We searched among 11 crystals that contain phosphorus for one with a Young's modulus of 138.1 GPa, within 3.0 GPa, calculating the Young's modulus of one candidate at a time with LDA in CP2K 2026.2. Each candidate's formation energy had been calculated earlier. The values were as follows.

```
candidate  structure  formation energy (eV/atom)
Al3Sb2P         Imm2                       −0.31
Bi2PICl2      Pmn2_1                       −0.59
Al2GaAs2P      I-4m2                       −0.48
AlInAsP         Pmm2                       −0.37
In2SbP          R-3m                       −0.02
AlIn2Sb2P      I-4m2                       −0.15
AlGa2As2P       P3m1                       −0.42
Al4AsP3        P-43m                       −0.60
AlGaInP3        P3m1                       −0.40
ScP        rock salt                       −1.63
GaB3P2N2       P-6m2                        0.03
```

The choice was guided by earlier results for crystals that contain phosphorus: among them, a higher formation energy mostly came with a lower Young's modulus.

We began with Al2GaAs2P and obtained 115.5 GPa. Since the value was below the target, the search moved to a lower formation energy with Al4AsP3, at −0.60 eV/atom, which gave 120.4 GPa. The value lay below the target, so the search moved to a lower formation energy. For ScP, with −1.63 eV/atom, the calculation gave 177.1 GPa. After three runs, the search was stopped. The results gathered and the guiding rule placed the formation energy of the wanted crystal between −1.63 eV/atom and −0.60 eV/atom, but no remaining candidate had a value there. Of the crystals computed, Al4AsP3 came closest, with 120.4 GPa.